Using r2SCAN in VASP, runs at several settings of the pressure are made until the mean nearest-neighbour distance of TiTaNb2Cu4 (P4mm) lies within 0.0040 Å of 2.6017 Å. Calculations are available only at 0, 4, 8 and 16 GPa.

The search begins at 0 GPa, with a result of 2.6207 Å. The value so far is too high. Since pressure usually brings the atoms closer together, the next setting is 8 GPa, which gives 2.5802 Å. A linear estimate from the last two runs places the target near 3.8 GPa. The closest setting that can be run is 4 GPa, and it gives 2.5989 Å. The target value 2.6017 Å is reached within the tolerance, which ends the search.